This part searches for a value of the strain along [001] under uniaxial stress that brings the mean nearest-neighbour distance of ScAuSn (half-Heusler) to 2.7942 Å. Results within 0.0008 Å count as a match. The method is r2SCAN, and the program is the unnamed code. The set of possible settings is -1.5, 0, +1.5 and +3 %, and no others can be run.

The search begins at +1.5 %. Here the result is 2.8040 Å. So far the result is too high. Since stretching a crystal usually moves its atoms apart, the next setting should be 0 %. The run with 0 % gives 2.7990 Å. I drew a straight line through the last two results. It meets the target at about -1.4 %. The nearest setting is -1.5 %, which gives 2.7946 Å. The target of 2.7942 Å is met within the tolerance. The search took three runs.